Biaxial strain in the (001) plane needed for a chosen volume per atom in La3Ti2N3O4 (I-4m2)

Goal: find the biaxial strain in the (001) plane that gives La3Ti2N3O4 (I-4m2) a volume per atom of 13.38 Å³, to within 0.03 Å³. Each run is a PBE calculation in SIESTA 5.4.2. Calculations exist for -4.5, -3, -1.5 and 0 % and for no other settings.

First run: 0 %, giving 13.60 Å³. The value so far is too high. Since stretching a crystal usually gives it more volume, the next setting is −3 %. It gives 13.19 Å³. From the last two runs, a straight line hits the target at roughly −1.6 %. At −1.5 %, the closest setting, the result is 13.39 Å³. This is within the tolerance, so the search ends.